Selection of a crystal from films that contain sodium by its ionisation energy

We screen 9 films that contain sodium for an ionisation energy of 4.22 eV, allowing 0.07 eV, with sequential PBE calculations in VASP. The crystal structures come from a prior relaxation with PBEsol.

Earlier calculations provide the band gap of each candidate, listed in the following table.

```
candidate,crystal structure,film,band gap (eV)
NaAgBrCl(11-20),R3m,8.1 Å,2.4
Cs2NaBr3(11-20),P-3m1,9.5 Å,3.9
NaLaCd4P4(100),P2/m,21.0 Å,0.9
BaNaP(10-10),P-62m,6.8 Å,0.5
Na3SbSe4(001),I-43m,11.1 Å,1.3
NaLiS2(010),C2/m,11.4 Å,1.1
NaAgO(110),half-Heusler,5.9 Å,0.4
Na3LiS4(11-20),P-6m2,10.8 Å,1.2
NaBiS2(11-20),R-3m,8.0 Å,1.8
```

Among films that contain sodium, earlier results indicate that the band gap and the ionisation energy mostly rise together, with a larger band gap pointing to a higher ionisation energy. This guides the search. The first candidate is NaLiS2(010), whose ionisation energy comes out at 4.73 eV. The value exceeds the target. We therefore choose NaAgO(110), whose band gap is smaller at 0.4 eV, and obtain 3.71 eV. A linear estimate from the last two results places the target near a band gap of 0.7 eV. The nearest remaining candidate, BaNaP(10-10) with 0.5 eV, yields 2.60 eV. Contrary to the rule of thumb, BaNaP(10-10) takes the value further from the target. The band gap evidently does not decide the outcome alone, and the search goes on. To bring the value up, we move to NaLaCd4P4(100), which has a larger band gap (0.9 eV). Its result is 4.26 eV. This crystal fulfils the criterion, which concludes the search.